To find the biaxial strain in the (001) plane at which NaAs3H2O9 (P-1) attains a band gap of 3.42 eV, within 0.01 eV, we performed a series of r2SCAN+rVV10 calculations with VASP. All calculations were performed on structures that had previously been relaxed with PBEsol. Since runs are possible only at -1, -0.5, 0, +0.5 and +1 %, the answer is restricted to these values.

The search started from -0.5 %, which gives a value of 3.39 eV. As this falls short of the target and the direction of the dependence was not yet known, we made a second run at 0 % and obtained 3.36 eV. A straight line through the last two results reaches the target at about -1.00 %. The nearest available setting is -1 %, which gives 3.42 eV. The result is thus within the tolerance, and the search concluded after three runs in total.